WMoSe2S2 (Pm): locating the biaxial strain in the (001) plane that yields a chosen minimum direct gap

Target for this series: a minimum direct gap of 0.957 eV for WMoSe2S2 (Pm), within 0.010 eV, by adjusting the biaxial strain in the (001) plane. Calculations are done with r2SCAN+D3(BJ) in GPAW. The accessible settings are limited to 0, +1, +2 and +3 %, and the answer is therefore confined to these values.

The initial run at 0 % returned 1.238 eV. Because the first run was made at the extreme setting and its result was too high, the search can proceed in one direction only. The run at +1 % followed and gave 1.151 eV. The last two results, joined by a straight line, indicate roughly +3.2 %. At +3 %, the closest setting, the result was 0.963 eV. The result agrees with the target of 0.957 eV within the tolerance, so no further runs are needed. The search took three runs.